The question considered here is which of 13 antimony-doped crystals has a substitution energy of 1.2 eV, within 0.2 eV. The substitution energy is calculated for one candidate at a time with PBE+D3(BJ) in GPAW.

The table below gives, for each candidate, the change in volume per atom obtained in earlier calculations.

```json
[
  {"candidate": "SnSeS", "crystal structure": "Cm", "defect": "Sb-doped, cell of 24 atoms", "change in volume (%)": -0.72},
  {"candidate": "Bi4Se3", "crystal structure": "R-3m", "defect": "Sb-doped, cell of 28 atoms", "change in volume (%)": -0.58},
  {"candidate": "WMo3S8", "crystal structure": "P-6m2", "defect": "Sb-doped, cell of 48 atoms", "change in volume (%)": 1.60},
  {"candidate": "SnS2", "crystal structure": "CdI2 type", "defect": "Sb-doped, −1.2% biaxial strain in the (0001) plane, cell of 27 atoms", "change in volume (%)": -0.03},
  {"candidate": "Sn4Se3S5", "crystal structure": "Cm", "defect": "Sb-doped, cell of 24 atoms", "change in volume (%)": 0.22},
  {"candidate": "Nb4TeSe7", "crystal structure": "P3m1", "defect": "Sb-doped, cell of 36 atoms", "change in volume (%)": 2.23},
  {"candidate": "TiSn3Se8", "crystal structure": "P-3m1", "defect": "Sb-doped, cell of 36 atoms", "change in volume (%)": 0.44},
  {"candidate": "HfNbS4", "crystal structure": "P2/m", "defect": "Sb-doped, cell of 24 atoms", "change in volume (%)": 4.27},
  {"candidate": "TiSnSe4", "crystal structure": "P2/m", "defect": "Sb-doped, cell of 24 atoms", "change in volume (%)": 0.13},
  {"candidate": "NbW3S8", "crystal structure": "P-6m2", "defect": "Sb-doped, cell of 36 atoms", "change in volume (%)": 1.53},
  {"candidate": "Mo2Se3S", "crystal structure": "P-6m2", "defect": "Sb-doped, cell of 36 atoms", "change in volume (%)": 2.34},
  {"candidate": "Ga3InTeSe3", "crystal structure": "P3m1", "defect": "Sb-doped, cell of 32 atoms", "change in volume (%)": 0.67},
  {"candidate": "GaSe", "crystal structure": "R3m", "defect": "Sb-doped, −1% biaxial strain in the (0001) plane, cell of 28 atoms", "change in volume (%)": -1.23}
]
```

For antimony-doped crystals, previous results indicate that the substitution energy is mostly higher where the change in volume per atom is larger. The choice of the next candidate is based on this trend.

Starting with Sb-doped Ga3InTeSe3, one obtains a substitution energy of 2.0 eV.

A smaller change in volume per atom is called for, as the last value was too high. For Sb-doped SnS2, with a change in volume per atom of -0.03 %, the calculation gives 1.1 eV.

Its value lies within the tolerance, and this crystal is accordingly the one that was sought. The search required two runs.